For BiF3 (ReO3 type), the share of F replaced by Cl was sought at which the mean nearest-neighbour distance equalled 2.330 Å to within 0.020 Å. The mean nearest-neighbour distance was calculated with r2SCAN using VASP 6.6.1. No settings other than 0, 33.3, 66.7, 83.3 and 100 % could be used for the runs.

The search began at 0 %, where the result was 2.265 Å. Because the opening run sat at an extreme of the range and its result fell short of the target, the search continued from the one side left open. Setting 66.7 % was tried next and yielded 2.477 Å.

A straight line through the last two results reached the target at about 20 %. The nearest available setting was 33.3 %, which gave 2.371 Å. Between the neighbouring settings 0 % and 33.3 % the value passed the target of 2.330 Å, yet both results remained outside the tolerance. Setting 33.3 % gave the closest value, 2.371 Å, and a straight line through the two results reached the target near 20 %.